Using rSCAN in GPAW 26.7.0, I calculate the mean nearest-neighbour distance of one candidate at a time until one of 12 crystals that contain zinc reaches 1.9656 Å, within 0.0300 Å.

I do not need to calculate the mean atomic mass. It is known for all candidates and listed here.

| candidate | structure | mean atomic mass (u) |
|---|---|---|
| LaZn5 | P6/mmm | 77.63 |
| ZnAlPt | half-Heusler | 95.81 |
| MgZn2O3 | P3m1 | 33.84 |
| Zn4SeS3 | P-43m | 54.58 |
| MgZnO2 | P3m1 | 30.42 |
| MgZnSe2 | P3m1 | 61.91 |
| MgZn2Te3 | P3m1 | 89.64 |
| ZnAlCo | half-Heusler | 50.43 |
| MgZnS2 | P3m1 | 38.45 |
| ZnCdSe2 | P3m1 | 83.93 |
| ZnSe | wurtzite | 72.18 |
| ZnO | rock salt | 40.69 |

Earlier results on crystals that contain zinc link a higher mean atomic mass to a larger mean nearest-neighbour distance in most cases, and I rely on that when picking candidates.

I begin the search with LaZn5 and obtain a mean nearest-neighbour distance of 2.7012 Å.

Too high, so the next candidate should have a lower mean atomic mass. I pick MgZnO2, with 30.42 u, which gives 1.9687 Å.

With this crystal I have found the one with 1.9656 Å, after two runs in all.